**Identifying a crystal with a set band gap among crystals that contain bismuth**

The aim is a band gap of 1.187 eV (within 0.060 eV) among 15 crystals that contain bismuth. r2SCAN calculations in VASP treat one candidate at a time. Geometry relaxation had been carried out with PBE before these calculations.

The table below lists the known mean atomic mass of every candidate.

| candidate | structure | mean atomic mass (u) |
|---|---|---|
| Hg2BiCl | R3m | 161.4 |
| InGeBiTe4 | P2 | 129.5 |
| RbZr2BiO6 | P4/mmm | 57.3 |
| MnSnBi | Fmmm | 127.5 |
| KBiO3 | R-3 | 59.2 |
| AlFe2BiO6 | R3 | 44.4 |
| Al2Ga2BiAs3 | Pm | 78.4 |
| AlGa2BiP4 | Pm | 62.4 |
| TaV2BiO10 | Pm | 46.6 |
| BiSbO4 | Cmmm | 65.8 |
| CrAgMoBiO8 | I-4 | 49.4 |
| Al4Bi2SbP | P3m1 | 84.8 |
| Na2BiSbO4 | C2 | 55.1 |
| K2AuBi | Cmcm | 121.0 |
| Sc2AlBi3 | P-6m2 | 124.0 |

The choice of candidates relies on a trend from earlier results for crystals that contain bismuth: a higher mean atomic mass mostly goes with a smaller band gap.

Starting with CrAgMoBiO8 yields 1.509 eV.

Since the value is too high, BiSbO4 is tried next, having a higher mean atomic mass of 65.8 u. It yields 1.152 eV.

Matching the target of 1.187 eV, this crystal is the one sought, found after two runs.